The aim is to find the biaxial strain in the (11-20) plane at which Zn2TeSe (P3m1) attains a density of 5.539 g/cm³, to within 0.006 g/cm³. Calculations with Stillinger-Weber in LAMMPS provide the answer. Runs are available at -1.5, -1, -0.5 and 0 % and at no other settings.

A first run at 0 % returns 5.462 g/cm³.

The search now has a value that is too low. Because stretching a crystal usually lowers its density, it turns to −1 %, and this run produces 5.523 g/cm³.

The last step goes the right way but not far enough, so the next run moves further, to −1.5 %, and gives 5.552 g/cm³.

The search ends without a match. Settings −1.5 % and −1 % bracket the target of 5.539 g/cm³, yet both miss it by more than the tolerance. The nearer result belongs to −1.5 %, at 5.552 g/cm³, and a straight line through the two results crosses the target at about −1.28 %.